**Search among crystals with the Heusler structure that contain tin for a set Grüneisen parameter**

Search among 9 crystals with the Heusler structure that contain tin for a Grüneisen parameter of 1.799, tolerance 0.030. Method: PBEsol in VASP 6.6.1, one candidate per run.

From earlier calculations, the Debye temperature of every candidate is known. It is listed below.

| candidate | elastic Debye temperature (K) |
|---|---|
| ScNi2Sn | 367.20 |
| HfNi2Sn | 297.56 |
| ZrNi2Sn | 328.70 |
| LuNi2Sn | 279.56 |
| TiFe2Sn | 512.03 |
| LuRu2Sn | 322.96 |
| LuPd2Sn | 212.40 |
| YCu2Sn | 284.65 |
| MgNi2Sn | 365.35 |

In earlier results for crystals with the Heusler structure that contain tin, Debye temperature and Grüneisen parameter mostly move in opposite directions. A higher Debye temperature points to a smaller Grüneisen parameter. The next candidate is picked on that basis.

YCu2Sn is calculated first and gives 2.195.

Too high, so we look for a higher Debye temperature. ScNi2Sn has 367.20 K. It gives 2.213.

The result for ScNi2Sn moved away from the target, against the rule of thumb. The Debye temperature does not decide alone. The search continues. Because the last value is too high, the next candidate should have a higher Debye temperature. TiFe2Sn, at 512.03 K, is chosen and yields 1.793.

The target was 1.799. This crystal meets it, so the search stops.